Screening of crystals that contain aluminium for a target minimum direct gap

The task is to identify which of 14 crystals that contain aluminium has a minimum direct gap of 2.149 eV within 0.100 eV. Candidates are calculated one after another with r2SCAN+rVV10, using VASP. The geometries were not relaxed in these calculations but had been optimized earlier with PBE. The following table gives the known mean atomic mass of each candidate.

| candidate | structure | mean atomic mass (u) |
|---|---|---|
| Sc8AlBN10 | R-3m | 26.9 |
| AlIn3As2P2 | R3m | 72.9 |
| AlIn3P4 | Cm | 61.9 |
| NbAlO4 | P-4m2 | 30.6 |
| Al2O3 | R-3c | 20.4 |
| LuAlGaN3 | Imm2 | 52.3 |
| Sc8AlGaN10 | R-3m | 29.8 |
| LuYAl2O6 | P4/mmm | 41.4 |
| LuScAl2O6 | P4/mmm | 37.0 |
| YAlGaN3 | Imm2 | 37.9 |
| Al4Ga3As7 | R3m | 60.1 |
| CdAl2O4 | Pnma | 32.9 |
| ScAlN2 | I4_1/amd | 25.0 |
| Al3GaSb3As | R3m | 73.9 |

The choice of the next candidate was guided by earlier results for crystals that contain aluminium, according to which the minimum direct gap mostly falls as the mean atomic mass rises. The search is started with Al3GaSb3As, which gives 0.446 eV. This result is too low, so a crystal with a lower mean atomic mass is taken next: Al4Ga3As7, with a mean atomic mass of 60.1 u. It gives 1.213 eV. Based on a straight line through the last two values, the target lies at a mean atomic mass of approximately 43.3 u. The closest candidate not yet calculated is LuYAl2O6, at 41.4 u, and its result is 3.690 eV. Assuming a linear relation between the last two points, the target corresponds to a mean atomic mass of roughly 53.0 u. Among the candidates left, LuAlGaN3 is closest at 52.3 u, and it yields 2.203 eV. This is within the tolerance of the target, 2.149 eV, and this crystal is therefore identified as the one sought. The search ended after four runs.